Calculations with PBEsol+SOC in VASP were performed for one candidate at a time, to identify which of 12 crystals that contain molybdenum has a density of states near the Fermi level of 0.63 states/eV per atom within 0.03 states/eV per atom. All crystal structures were relaxed beforehand with r2SCAN. The candidates and their known values of mean atomic mass are given in the table below.

```
candidate  structure  mean atomic mass (u)
MoP2          Cmc2_1                    53
Al5Mo            R32                    38
Ti3MoN4         Pmmm                    37
NbMo            Imm2                    94
AlMoO4          Cmmm                    31
TiMoSiC3        P3m1                    35
TaPt6Mo        P-6m2                   181
NbPtMo2       P4/mmm                   120
TaCo6Mo        P-6m2                    79
ZrMoS4          Cmmm                    53
Ru2Mo         I4/mmm                    99
HfNbMo2N4     P4/mmm                    65
```

The choice of candidates relied on earlier results for crystals that contain molybdenum, in which the density of states near the Fermi level is mostly higher where the mean atomic mass is higher. Starting with Al5Mo, the density of states near the Fermi level comes out as 0.26 states/eV per atom. To raise the result, a candidate with a higher mean atomic mass was selected: TaCo6Mo, with 79 u. It gives 1.03 states/eV per atom. Since the value exceeds the target, MoP2 was taken next because of its lower mean atomic mass of 53 u. The result is 0.17 states/eV per atom. A straight line through the last two points reaches the target at a mean atomic mass of about 67 u. Among the candidates not yet calculated, HfNbMo2N4 (65 u) is closest and yields 0.61 states/eV per atom. With this result within the tolerance, the search is complete. It required four runs.